One at a time, candidates from 11 point defects in crystals that contain arsenic are calculated with PBEsol in VASP 6.6.1, until one shows a defect formation energy of 4.06 eV within 0.20 eV. The candidates and their maximum shift of a host atom, as found in earlier calculations, are as follows.

| candidate | crystal structure | defect | max. shift of a host atom (Å) |
|---|---|---|---|
| Al3GaSb3As | R3m | Ga vacancy, cell of 31 atoms | 0.3 |
| Ga3In2Sb2As3 | R3m | Ga-on-Sb antisite (next to 3 Ga and 1 In), cell of 30 atoms | 0.2 |
| Na2Mn2SbAs | P4mm | Sb vacancy, cell of 23 atoms | 0.3 |
| GaInAsN | P3m1 | Ga-on-As antisite, cell of 36 atoms | 0.1 |
| Ga8As7N | R3 | Ga vacancy (site 3 of 4), cell of 31 atoms | 0.9 |
| Al2SbAs | P3m1 | As-on-Sb antisite (site 3 of 3), cell of 48 atoms | 0.2 |
| Al3As2P | P3m1 | Li interstitial, cell of 25 atoms | 0.1 |
| Ga2AsP | R3m | Li interstitial, cell of 29 atoms | 0.1 |
| Al5SbAs4 | I-4m2 | As vacancy (site 2 of 2), cell of 29 atoms | 0.3 |
| Al6SbAs3P2 | Cm | Al vacancy (site 1 of 4), cell of 35 atoms | 0.8 |
| Ca2Mg4Bi3As | P3m1 | Bi vacancy (site 3 of 3), cell of 29 atoms | 0.4 |

The choice is guided by a trend seen in earlier results for point defects in crystals that contain arsenic: those with a larger maximum shift of a host atom mostly show a higher defect formation energy. The search starts with the Li interstitial in Al3As2P, whose defect formation energy comes out as 0.24 eV. Too low, so the Al vacancy in Al6SbAs3P2 is tried next, with a larger maximum shift of a host atom of 0.8 Å. Its result is 4.11 eV. With this result the target is met, and the search among the crystals is complete.